**The strain along [001] under uniaxial stress at which Al2InSbAs2 (Imm2) reaches a given volume per atom**

The task here is to find the strain along [001] under uniaxial stress at which the volume per atom of Al2InSbAs2 (Imm2) comes to 26.62 Å³, within 0.02 Å³. We answer it by calculation with r2SCAN in VASP. Only a discrete set of settings can be examined here, namely -3, -2, -1 and 0 %.

The search starts at -2 %, where the calculation gives 26.48 Å³. It helps here to recall that stretching a crystal usually gives it more volume. The value obtained so far is too low, so the next run uses -1 %, on the side this indicates, and yields 26.57 Å³.

The last two runs, joined by a straight line, point to roughly -0.4 %. At 0 %, the nearest available setting, the result is 26.66 Å³. No available setting reaches 26.62 Å³ within the tolerance. The target lies between the results for the neighbouring settings -1 % and 0 %, but neither result is close enough. The closer of the two is 0 %, with 26.66 Å³. A straight line between the two results reaches the target at about -0.4 %.